The question was at which biaxial strain in the (0001) plane the volume per atom of ZnSnO3 (R-3) would reach 12.13 Å³, within 0.01 Å³, and we answered it with PET-OMat-S calculations in UPET. Only the settings 0, +0.5, +1 and +1.5 % are admissible for the calculations.

Our first try was at 0 %, which came out at 11.92 Å³. Since stretching a crystal usually gives it more volume, and our value was too low, we went to +0.5 % next. It came out at 11.99 Å³. We drew a straight line through the last two points, which hit the target near +1.50 %. We ran at +1.5 %, the closest setting we had, and got 12.13 Å³. So we had hit the target within the tolerance and stopped.